Calculations with DD-RSH-CAM+SOC in the unnamed code determine at which pressure the minimum direct gap of Y2InCu3O6 (C2/m) reaches 4.27 eV within 0.01 eV. The structures had been relaxed with r2SCAN before these calculations. Calculations are available only at 0, 4, 8 and 12 GPa.

The first run, at 4 GPa, gives 4.19 eV. This falls short of the target, and a single point does not show which way to move. A run at 12 GPa gives 4.35 eV.

From a straight line through the last two results, the target lies at about 8.0 GPa. We run at 8 GPa, the nearest setting available, and obtain 4.28 eV. This lies within tolerance, so the search stops after three runs.